Which of 12 crystals that contain bismuth comes to a minimum direct gap of 2.333 eV, within 0.100 eV? Calculations with LDA in Quantum ESPRESSO, made one candidate at a time, answer this. All structures had first been relaxed using PBEsol.

The candidates and their known mean atomic masses are as follows.

| candidate | mean atomic mass (u) |
|---|---|
| Y2ScBiO6 (R3) | 52.8 |
| KSn2BiO6 (P4/mmm) | 58.1 |
| Li3BiTe3 (R3c) | 87.5 |
| BiFeO3 (R3c) | 62.6 |
| ScAl2BiO6 (R3) | 40.4 |
| TiPbBi2O6 (R3) | 76.9 |
| ScBiO3 (R3c) | 60.4 |
| ScBiO3 (P3m1) | 60.4 |
| AlBiO3 (R3c) | 56.8 |
| Li3BiS3 (R3c) | 46.6 |
| NaBiTeSe (P3m1) | 109.6 |
| KHf2BiO6 (P4/mmm) | 70.1 |

Earlier results show a tendency among crystals that contain bismuth: a higher mean atomic mass mostly goes with a smaller minimum direct gap. This served as a guide for the choice.

1. I began with ScAl2BiO6, which gave 2.966 eV.
2. The value was too high. Y2ScBiO6 has a higher mean atomic mass (52.8 u) and gave 3.197 eV.
3. Against expectation, Y2ScBiO6 moved the value away from the target, and the mean atomic mass is therefore not the whole story. As the result was above the target, the next candidate needed a higher mean atomic mass. KHf2BiO6, with 70.1 u, gave 2.696 eV.
4. From the last two results, a linear estimate pointed to a mean atomic mass of about 82.6 u. Among the remaining candidates, Li3BiTe3 was closest, with 87.5 u, and its result was 1.723 eV.
5. A straight line through the last two results put the target at a mean atomic mass of about 76.6 u. Of the remaining candidates, TiPbBi2O6 came nearest (76.9 u) and gave 2.293 eV.

That places the crystal within the tolerance, and the search among the candidates ended there.